Among 12 crystals of space group P4/mmm that contain oxygen, a crystal with a volume per atom of 12.4 Å³ within 0.2 Å³ is sought. The candidates are calculated one after another with MACE-MPA-0 in MACE. The mean atomic mass is already known for each candidate and is listed in the following table.

| candidate | mean atomic mass (u) |
|---|---|
| Ca2FeSnO6 | 35.1 |
| Ba2YNbO6 | 55.2 |
| Ba4Zr5PbO15 | 58.1 |
| ZrHfO4 | 55.6 |
| AlRuBi2O6 | 64.2 |
| TiAl2PbO6 | 40.5 |
| K2TaBiO6 | 56.4 |
| Ba2SnPbO6 | 69.7 |
| Mg5HgO6 | 34.8 |
| Ca2TaSnO6 | 47.6 |
| Ba2Ca2HgPd3O8 | 62.7 |
| BaSrHfTiO6 | 54.7 |

Earlier results for crystals of space group P4/mmm that contain oxygen show that those with a higher mean atomic mass mostly have a larger volume per atom. This trend was used to guide the choice of candidates.

The search is begun with K2TaBiO6, giving 14.3 Å³. To lower the result, a crystal with a lower mean atomic mass is selected: Ca2TaSnO6 (47.6 u). Its calculation yields 13.5 Å³. A linear estimate from the two most recent results suggests a mean atomic mass of roughly 35.5 u. The closest candidate left is Ca2FeSnO6, at 35.1 u, which yields 12.5 Å³. The search ends with Ca2FeSnO6, whose value of 12.5 Å³ satisfies the target, after three runs.